# Matching a target Debye temperature within crystals of space group R-3c

This entry records a search among 13 crystals of space group R-3c for a Debye temperature of 429.1 K, within 10.0 K. I run MACE-MPA-0 in MACE for one candidate at a time.

Earlier calculations give the following mean nearest-neighbour distance for the candidates:

```
candidate  mean nearest-neighbour distance (Å)
Cu5Mo                                    2.571
NbCu5                                    2.595
ScBS3                                    1.977
CuBiO3                                   1.943
LuScO3                                   2.027
AlInO3                                   1.962
V2O3                                     2.015
NbCuO3                                   2.010
In2O3                                    2.156
AlInS3                                   2.434
MgCO3                                    1.464
AlInSe3                                  2.581
Al2S3                                    2.391
```

I rely on a trend seen in earlier results for crystals of space group R-3c: those with a larger mean nearest-neighbour distance mostly have a lower Debye temperature. Starting with V2O3, I obtain a Debye temperature of 552.6 K. That is too high, so I take a crystal with a larger mean nearest-neighbour distance: AlInS3, with 2.434 Å. It gives 304.3 K. Drawing a straight line through the two most recent results, the target corresponds to a mean nearest-neighbour distance of roughly 2.223 Å. Of the candidates left, In2O3 (2.156 Å) is nearest, and its result is 420.6 K. I stopped here, since this crystal fits the target of 429.1 K.